**Dependence of the lattice parameter a of Mg2FeH6 (Fm-3m) on pressure**

This section finds, by PBEsol calculations in Quantum ESPRESSO 7.5, the pressure at which the lattice parameter a of Mg2FeH6 (Fm-3m) comes within 0.020 Å of 6.148 Å. Calculations are available only at 0, 5, 10 and 20 GPa.

An initial calculation at 0 GPa gives 6.346 Å.

It is known that pressure usually shortens the lattice parameters. As the value so far is too high, the search continued with 5 GPa. The result was 6.232 Å.

A straight line through the last two runs reaches the target at about 8.7 GPa. The nearest available setting is 10 GPa, which gives 6.138 Å.

This is within the tolerance of the target, and the search ends.